The question is at which biaxial strain in the (001) plane the minimum direct gap of AlGa4P5 (Cm) reaches 1.37 eV, within 0.02 eV. I answered it with PBEsol calculations in CP2K. I took structures that had already been relaxed with PBE. The settings available to me are -1, 0, +1 and +2 %, and nothing in between.

I started at -1 %. That gives 1.79 eV. Since the first run already used a setting at the end of the range, there was nowhere to go but back. Its value had been too high. I moved to 0 %. That run gives 1.73 eV. The change went the right way but fell short. Going on to +2 % gives 1.38 eV. That is within the tolerance, so the search stops here.

Here are all the runs, in the order I made them.

| strain (%) | minimum direct gap (eV) |
|---|---|
| -1 | 1.79 |
| 0 | 1.73 |
| 2 | 1.38 |